**Finding the pressure that gives Ga3InSe2S2 (P3m1) a target minimum optical phonon frequency**

Problem: find the pressure for which the minimum optical phonon frequency of Ga3InSe2S2 (P3m1) is 29.2 cm⁻¹, within 0.8 cm⁻¹. Method: calculations with PBE+D3(BJ), carried out in the unnamed code. Keep in mind that the crystal can be computed at 0, 1.5, 3 and 6 GPa only.

Starting at 0 GPa, we obtain 19.9 cm⁻¹. Next comes 1.5 GPa, which gives 25.5 cm⁻¹. It is chosen because the first run, made at the extreme setting, gave a value that was too low, so only settings on the opposite side are left to try. A straight line through the last two runs reaches the target at about 2.5 GPa. The nearest available setting is 3 GPa, which gives 29.6 cm⁻¹. That result is close enough to 29.2 cm⁻¹, and the search stops after three runs.